## Locating a crystal of specified c-axis lattice thermal conductivity at 300 K among crystals that contain fluorine

Candidates are drawn from 8 crystals that contain fluorine, and for each in turn the c-axis lattice thermal conductivity at 300 K is calculated with PET-MAD-S 1.6 in UPET 0.3.1. The aim is a value of 5.15 W/(m K), within 0.30 W/(m K).

The candidates and their known mean atomic masses are listed here.

| candidate | structure | mean atomic mass (u) |
|---|---|---|
| ZnF2 | rutile | 34.46 |
| CaF2 | rutile | 26.02 |
| CaHgF4 | P4/mmm | 52.78 |
| LaSF | P4/nmm | 63.32 |
| LaOF | R-3m | 57.97 |
| MgF2 | rutile | 20.77 |
| CaHgF4 | P4/nmm | 52.78 |
| YOF | R-3m | 41.30 |

For crystals that contain fluorine, earlier calculations indicate that the c-axis lattice thermal conductivity at 300 K is mostly lower where the mean atomic mass is higher. The selection of candidates follows this trend.

For LaSF, the first candidate, the c-axis lattice thermal conductivity at 300 K comes out at 4.13 W/(m K). The result falls short of the target. The next candidate is therefore LaOF, whose mean atomic mass is lower at 57.97 u, and it yields 5.07 W/(m K). That result is within the tolerance, and this crystal is therefore the one sought.